**Selecting from crystals of space group Pmm2 that contain phosphorus on the basis of band gap**

Among 10 crystals of space group Pmm2 that contain phosphorus, we seek one with a band gap of 1.339 eV to within 0.030 eV, calculating the band gap with PBE in Elk 10.4.9 for one candidate at a time. Prior to these calculations, all structures were relaxed using PBEsol.

The candidates and their known values of the mean atomic mass are given in the following table.

| candidate | mean atomic mass (u) |
|---|---|
| Zn3BiP | 87 |
| GaIn3Sb3P | 101 |
| TaNb3P4 | 73 |
| Al4As3P | 45 |
| GaInAsP | 73 |
| InSbAsP | 86 |
| SrCaPI | 71 |
| AlGaSbP | 62 |
| Al2In2SbAsP2 | 68 |
| AlInSbP | 74 |

The choice of candidates is guided by the observation, from earlier results for crystals of space group Pmm2 that contain phosphorus, that a higher mean atomic mass tends to coincide with a smaller band gap. We begin with SrCaPI, for which the band gap is 0.762 eV. The result is below the target, so AlGaSbP, with a lower mean atomic mass of 62 u, is calculated next and gives 0.296 eV. With AlGaSbP, the result diverges from the target despite the rule of thumb, suggesting that factors other than the mean atomic mass also play a role. The search goes on. With the value too low, a lower mean atomic mass is sought, and Al4As3P (45 u) is selected. It returns 1.325 eV. This crystal thus satisfies the target, and the search ends after three runs in total.